We are looking for a crystal with a longitudinal speed of sound of 3.091 km/s, give or take 0.100 km/s, among 13 crystals of the Cu3Au type. Each candidate is calculated in turn with PET-MAD-S 1.6, using UPET 0.3.1.

For each candidate, the mean nearest-neighbour distance from previous calculations is listed below.

```
candidate,mean nearest-neighbour distance (Å)
Al3Cu,2.74
AuSn3,3.23
AgPt3,2.81
CuAg3,2.83
NbRh3,2.73
LuPd3,2.87
ThY3,3.58
BaIn3,3.53
AgSn3,3.26
AuPd3,2.81
YPt3,2.90
MgCd3,3.10
Al3Ag,2.83
```

For crystals of the Cu3Au type, earlier data show a lower longitudinal speed of sound mostly accompanying a larger mean nearest-neighbour distance. That trend informs which candidate comes next. The first candidate is YPt3, and its longitudinal speed of sound comes out as 3.905 km/s. Above target, hence a candidate with a larger mean nearest-neighbour distance: MgCd3, with 3.10 Å, giving 3.070 km/s. This crystal meets the target of 3.091 km/s, so no further candidates need checking.